In-plane stress of Nb3Al2Mo3 (R32) as a function of biaxial strain in the (0001) plane

Question: at which biaxial strain in the (0001) plane does the in-plane stress of Nb3Al2Mo3 (R32) reach 5.5 GPa, within 0.6 GPa? Calculations with revPBE in GPAW answer it. Runs can be made only at -2, -1, +1 and +2 %. Settings in between cannot be run.

Start at +1 %. Result: 2.7 GPa. Because more stretching needs more tensile stress and the current value is too low, the next setting to try is +2 %. This yields 5.1 GPa. That meets the tolerance, and the search stops after two runs.